Which of these 8 crystals of four elements has a band gap of 1.957 eV, within 0.040 eV? Each candidate is calculated in turn, with MN15-L in VASP 6.6.1. Before these calculations, the structures were relaxed with HSE06. The table gives the mean atomic mass, known for all candidates.

| candidate | structure | mean atomic mass (u) |
|---|---|---|
| AlGa2Ag3S6 | P31m | 56.9 |
| NaGa2AgTe4 | I-4 | 97.6 |
| GaInAsP | Pmm2 | 72.6 |
| RhIr3Sb4Se4 | R3 | 123.5 |
| AlGa2Ag3S6 | P31c | 56.9 |
| RhIrSb2Se2 | P2_1 | 116.1 |
| Rh3IrSb4Se4 | R3 | 108.7 |
| GaInAsP | I-4m2 | 72.6 |

For crystals of four elements, a higher mean atomic mass mostly goes with a smaller band gap. We use this to pick the next candidate. First candidate: RhIr3Sb4Se4, giving 1.244 eV. The value falls short. The choice moves to a lower mean atomic mass: GaInAsP (Pmm2), at 72.6 u. It gives 1.128 eV. The result for GaInAsP (Pmm2) moved away from the target. This goes against the rule of thumb. So the mean atomic mass is not all that counts. The search goes on. Since the result is too low, the next candidate has a lower mean atomic mass. This is AlGa2Ag3S6 (P31m), with 56.9 u. Its result: 1.930 eV. The tolerance is met, so this is the crystal we wanted.